I searched 12 crystals that contain oxygen for a band gap of 5.2 eV, allowing 0.2 eV either way, calculating one candidate at a time with PW91 in ABINIT. Earlier calculations give the mean nearest-neighbour distance for all candidates. I list them below.

| candidate | mean nearest-neighbour distance (Å) |
|---|---|
| PbTiO3 (P4mm) | 1.9897 |
| PbTiO3 (cubic perovskite) | 2.1446 |
| GeO2 (rutile) | 1.9014 |
| SiO2 (P3_221) | 1.6178 |
| GeO2 (P4_2/mnm) | 1.9014 |
| ZrTiO4 (I-4m2) | 1.9961 |
| SnPbO3 (cubic perovskite) | 2.2278 |
| SnO2 (P4_2/mnm) | 2.0852 |
| SiO2 (rutile) | 1.7685 |
| ZnO (rock salt) | 2.1585 |
| SiO2 (fluorite) | 1.9792 |
| LiNbO3 (R3c) | 1.9258 |

Among crystals that contain oxygen, the earlier calculations mostly pair a larger mean nearest-neighbour distance with a smaller band gap. I applied this rule only to crystals that contain oxygen when choosing the next candidate.

For the first candidate, LiNbO3, I obtained 3.5 eV. That is too low, so I moved to a crystal with a smaller mean nearest-neighbour distance: SiO2 (rutile), at 1.7685 Å. It gave 5.2 eV. The value is close enough to 5.2 eV, so this crystal is the one I wanted, found after two runs.